## Target ionisation energy for Sb2Te3 (single layer): a search over the biaxial strain in its plane

I looked for the biaxial strain in its plane at which the ionisation energy of Sb2Te3 (single layer) reaches 5.12 eV, within 0.01 eV, by calculating it with LDA in VASP. Only -1, -0.5, 0, +0.5 and +1 % can be used as settings.

A first run at +1 % results in 5.18 eV. First run: an extreme setting, and the value is too high. There is nothing further out in that direction, so the search moves the other way. 0 % gives 5.12 eV. This is within the tolerance of the target, so I stopped the search here.